Finding the pressure that gives BaPbSO2 (P4/mmm) a chosen volume per atom

For BaPbSO2 (P4/mmm), we search for the pressure that brings the volume per atom to 19.549 Å³, allowing a deviation of 0.060 Å³. All runs use PBE in VASP. Only the following settings are available for runs: 0, 1.5, 3 and 4.5 GPa.

A first calculation at 0 GPa yields 20.709 Å³. At this stage the value is too high. Physics helps with the next step: pressure lowers the volume per atom. We therefore choose 1.5 GPa, which gives 20.271 Å³.

The linear estimate from the last two runs is about 4.0 GPa. The nearest setting we can use is 4.5 GPa, and it yields 19.540 Å³. The result at 4.5 GPa, 19.540 Å³, is close enough to 19.549 Å³, and we stop after three runs.

The table below lists every run described above, in the order in which it was carried out.

```
pressure (GPa),volume per atom (Å³)
0,20.709
1.5,20.271
4.5,19.540
```